Tuning the lattice parameter c of Ba2CuI2Cl4 (I4/mmm) by pressure

The aim is to determine at which pressure the lattice parameter c of Ba2CuI2Cl4 (I4/mmm) reaches 10.63 Å, within 0.01 Å. This is addressed with calculations at the PET-OMat-S level in UPET. Calculations are available only at 0, 1, 2, 3 and 4 GPa.

The search begins at 0 GPa, where the result is 10.92 Å.
Pressure usually shortens the lattice parameters, as is known. As the value so far is too high, the search continues with 2 GPa, which produces 10.76 Å.
The last two results, joined by a straight line, point to about 3.6 GPa. The nearest available setting is used, at 4 GPa, and gives 10.63 Å.
With this result inside the tolerance, the search is complete after three runs.